Which of 12 crystals of the NiAs type has a density of 5.20 g/cm³, within 0.20 g/cm³? The candidates are calculated one by one with r2SCAN+SOC in the unnamed plane-wave code. The following table gives the mean atomic mass of every candidate, which is known in advance.

<table>
<tr><th>candidate</th><th>mean atomic mass (u)</th></tr>
<tr><td>AgSn</td><td>113</td></tr>
<tr><td>NbS</td><td>62</td></tr>
<tr><td>ZrSe</td><td>85</td></tr>
<tr><td>NiBi</td><td>134</td></tr>
<tr><td>SrO</td><td>52</td></tr>
<tr><td>CoTe</td><td>93</td></tr>
<tr><td>NbPt</td><td>144</td></tr>
<tr><td>CuSn</td><td>91</td></tr>
<tr><td>ZnTe</td><td>96</td></tr>
<tr><td>AuSi</td><td>113</td></tr>
<tr><td>AuSn</td><td>158</td></tr>
<tr><td>AuPb</td><td>202</td></tr>
</table>

The choice is guided by earlier results for crystals of the NiAs type, in which those with a higher mean atomic mass mostly also have a higher density. A first calculation for AuPb yields 13.34 g/cm³. This is too high, so a crystal with a lower mean atomic mass is taken next: NbS, whose mean atomic mass is 62 u. It gives 6.65 g/cm³. With the value too high, SrO is chosen next for its lower mean atomic mass of 52 u. Its result is 5.09 g/cm³. This crystal is therefore the one sought, and the search ends.